**Biaxial strain in the (001) plane required for a target strain normal to the plane in Zr3HfTi2N6 (Cm)**

This entry documents a search for the biaxial strain in the (001) plane at which Zr3HfTi2N6 (Cm) attains a strain normal to the plane of -0.67 % (tolerance 0.07 %), using PBEsol in the unnamed code. The search is restricted to the computed settings, namely -1, -0.5, +0.5 and +1 %.

Starting at +0.5 %, the value obtained is -0.32 %. As a crystal that is stretched in a plane usually gets thinner across it, and the value obtained so far was too high, the search continued with +1 %. The result was -0.63 %. This value lies within the tolerance of the target, and the search stops after two runs.